## Finding the share of Pb replaced by Sn that gives PbTe (rock salt) its wanted volume per atom

Calculations with PET-OMAD-S in UPET tell us at which share of Pb replaced by Sn the volume per atom of PbTe (rock salt) equals 32.9 Å³ within 0.1 Å³. The available runs use 0, 25, 50, 75 and 100 %, and nothing lies in between.

Starting at 75 %, we find 31.7 Å³. The value is too low, but one run cannot tell us the direction. So we try 100 % and obtain 31.0 Å³. A straight line through the last two runs reaches the target at about 32 %. The nearest available setting is 25 %, and it gives 32.9 Å³. With this value inside the tolerance, no further run is needed.